For H2C9S2I2N2 (P-1), the pressure is to be found at which the density equals 3.39 g/cm³ to within 0.03 g/cm³. The question is answered by calculations with r2SCAN+rVV10, using the unnamed code. No settings other than 0, 2, 4 and 6 GPa were considered in the calculations.

A first run is made at 0 GPa. It gives 2.83 g/cm³. The next run used 4 GPa, which gave 3.37 g/cm³. This setting was chosen on the side indicated by physics, since pressure raises the density and the preceding value was too low. The deviation from the target is within the tolerance. The search was therefore closed.